The task is to find, among 12 crystals that contain tantalum, one with an elastic constant C13 of 221 GPa (within 5 GPa). Candidates are calculated one by one using PBEsol in Quantum ESPRESSO 7.5. From earlier calculations, we already know the formation energy of every candidate. The table lists them.

| candidate | formation energy (eV/atom) |
|---|---|
| Ba2ScTaO6 (P4/mmm) | -3.278 |
| TaNbSi (P3m1) | -0.059 |
| LiTaSe2 (P6_3/mmc) | -1.054 |
| TaVC2 (P4/mmm) | -0.552 |
| YTaO4 (I4_1/amd) | -3.206 |
| HfTaC2 (P-3m1) | -0.414 |
| TaAlPb2O6 (P4/mmm) | -2.284 |
| TaCo2Ir (P4/mmm) | -0.396 |
| TaRe2 (CdI2 type) | -0.042 |
| TaC (WC type) | -0.254 |
| Ta2C (CdI2 type) | -0.663 |
| Ta2VN3 (R32) | -1.356 |

Among crystals that contain tantalum, a higher formation energy has mostly gone with a higher elastic constant C13 in earlier results. That guides the choice here. The search opens with TaC, whose elastic constant C13 is 150 GPa. The result is too low. We move to TaRe2, whose formation energy is higher at -0.042 eV/atom, and get 222 GPa. This crystal meets the target, and we stop.